Searching crystals that contain molybdenum for a target density of states near the Fermi level

Among 14 crystals that contain molybdenum, we search for one whose density of states near the Fermi level is 0.15 states/eV per atom within 0.03 states/eV per atom. The candidates are calculated one by one with r2SCAN+rVV10, using VASP 6.6.1. Structural relaxation was done beforehand with PBEsol.

The table below lists the mean atomic mass of each candidate, which is already known.

```
candidate	structure	mean atomic mass (u)
Ba2FeMoSe6	I4/m	90
Mo2N	CdI2 type	69
MoSi3C4	P3m1	29
Pt2Mo	Immm	162
MoP	NiAs type	63
W3Mo4	R3m	134
V2WMo2C5	R-3m	54
CrMoN2	Pmm2	44
Sr2FeMoO6	Fm-3m	42
Ba2TiMoO6	P4/mmm	51
ZrMoN2	R-3m	54
ScTi6Mo	P-6m2	54
PtMo	Pmma	146
NbMo3	P4/mmm	95
```

Earlier results for crystals that contain molybdenum show that those with a higher mean atomic mass mostly also have a higher density of states near the Fermi level. We used this to guide the choice of candidates.

The search begins with Ba2TiMoO6. Its density of states near the Fermi level is 0.25 states/eV per atom. Since the value is too high, the next choice is MoSi3C4, with a lower mean atomic mass of 29 u. Its result is 0.16 states/eV per atom. This crystal therefore meets the requirement, which completes the search after two runs.